At which pressure does the density of Hf3TiB4 (Cmmm) come to 9.809 g/cm³, within 0.030 g/cm³? Runs with SevenNet-l3i5 in SevenNet were made to find out. Runs were possible only at the following settings: 0, 3, 6, 9 and 12 GPa.

At 6 GPa, the first run gave 9.961 g/cm³. Because pressure raises the density and the value so far was too high, the setting 3 GPa was tried next. It gave 9.807 g/cm³. The value lay within the tolerance, which ended the search. Interpolating between the runs gave about 3.04 GPa for exactly 9.809 g/cm³.